Pressure and the minimum direct gap of Si2CO6 (C222)

The question addressed here is at which pressure the minimum direct gap of Si2CO6 (C222) comes to 6.06 eV within 0.01 eV. Calculations with PBEsol in VASP 6.6.1 provide the answer. Calculations are available only at the settings 0, 2.5, 5 and 7.5 GPa.

The search begins at 0 GPa, where the result is 6.02 eV.

The value from the first run, made at the end of the available range, is too low. The search accordingly moves to the settings that remain on one side, beginning with 2.5 GPa, which gives 6.07 eV. This satisfies the tolerance, which concludes the search.